**Finding the biaxial strain in the (10-10) plane at which Cu2H3ClO3 (R-3m) reaches a chosen volume per atom**

We want to know the biaxial strain in the (10-10) plane for which the volume per atom of Cu2H3ClO3 (R-3m) comes to 10.41 Å³ within 0.01 Å³. Calculations with PBEsol, carried out in VASP, will tell us. For this task, the runs have been set up at 0, +0.8, +1.6 and +2.4 % and at no other settings.

A first run at +2.4 % gives a value of 10.54 Å³.

Since the value is too high and stretching a crystal usually gives it more volume, there is no need to test settings on the other side. The next run, at +0.8 %, produces 10.41 Å³.

This meets the target of 10.41 Å³ within the tolerance, and the search is complete.